### Control of density in Bi2Te3 (tetradymite) by pressure

We determine the pressure at which the density of Bi2Te3 (tetradymite) reaches 9.36 g/cm³ to within 0.07 g/cm³, using PBEsol calculations in the unnamed plane-wave code. The settings considered here are limited to 0, 0.3, 0.7, 5, 7.5 and 10 GPa.

At 0 GPa, the first run returns 8.35 g/cm³. The present value is too low. Because pressure raises the density, the appropriate next setting is 0.3 GPa, and this yields 8.40 g/cm³. A linear estimate from the two latest runs gives approximately 6.06 GPa. Running at the nearest available setting, 5 GPa, yields 9.07 g/cm³. A linear estimate based on the last two runs places the target near 7.03 GPa. The closest setting available is 7.5 GPa, which yields 9.37 g/cm³. Agreement with 9.36 g/cm³ is thus achieved within the tolerance, concluding the search after four runs.

For reference, the complete set of runs is given below in order of execution.

| pressure (GPa) | density (g/cm³) |
|---|---|
| 0 | 8.35 |
| 0.3 | 8.40 |
| 5 | 9.07 |
| 7.5 | 9.37 |